## Among crystals of space group P4/nmm, a crystal with the wanted shear modulus

Which of these 8 crystals of space group P4/nmm has a shear modulus of 93 GPa, to within 3 GPa? We work through them one at a time with r2SCAN in the unnamed plane-wave code.

The table below lists the mean nearest-neighbour distance of each candidate, taken from earlier calculations.

```
candidate,mean nearest-neighbour distance (Å)
KMgBi,3.2200
LiMgBi,2.8919
NaAgTe,3.0122
TaVN,2.1311
TiMnCo4Sn2,2.5866
RbMgBi,3.2618
CsMgBi,3.3061
NaMgBi,3.0575
```

Earlier results tell us that for crystals of space group P4/nmm, the shear modulus is mostly lower when the mean nearest-neighbour distance is larger. That guides the choice here.

1. For NaAgTe, the first candidate, the shear modulus is 13 GPa.
2. Below target, so we go to TaVN, whose mean nearest-neighbour distance is smaller at 2.1311 Å. Result: 158 GPa.
3. A linear estimate from the last two results points to a mean nearest-neighbour distance of about 2.5261 Å. The closest remaining candidate is TiMnCo4Sn2, at 2.5866 Å. It gives 92 GPa.

That is close enough to 93 GPa, and this crystal is the one we were after.